The task was to find which of 10 crystals of space group Pm-3m had a mean nearest-neighbour distance of 3.06 Å, within 0.02 Å. The mean nearest-neighbour distance was calculated with PBE+D3(BJ) in VASP for one candidate at a time.

The known mean atomic mass of the candidates is listed in the next table.

<table>
<tr><th>candidate</th><th>mean atomic mass (u)</th></tr>
<tr><td>Sb</td><td>121.8</td></tr>
<tr><td>Sr3PbO</td><td>97.2</td></tr>
<tr><td>Ca3NCl3</td><td>34.4</td></tr>
<tr><td>SrMg3O4</td><td>28.1</td></tr>
<tr><td>Sn4As3P</td><td>91.3</td></tr>
<tr><td>Sr3MgO4</td><td>43.9</td></tr>
<tr><td>Sn</td><td>118.7</td></tr>
<tr><td>Se</td><td>79.0</td></tr>
<tr><td>Te</td><td>127.6</td></tr>
<tr><td>As</td><td>74.9</td></tr>
</table>

The choice was guided by earlier results for crystals of space group Pm-3m, in which a higher mean atomic mass was mostly found together with a larger mean nearest-neighbour distance. First, SrMg3O4 was calculated, giving a mean nearest-neighbour distance of 2.28 Å. This was too low, so a crystal with a higher mean atomic mass was chosen next: Te, whose mean atomic mass was 127.6 u. It gave 3.15 Å. A linear estimate from the last two results placed the target at a mean atomic mass of about 117.3 u. The nearest candidate left was Sn (118.7 u), which gave 3.05 Å. Since this was close enough to 3.06 Å, this crystal was the one looked for and the search ended after three runs.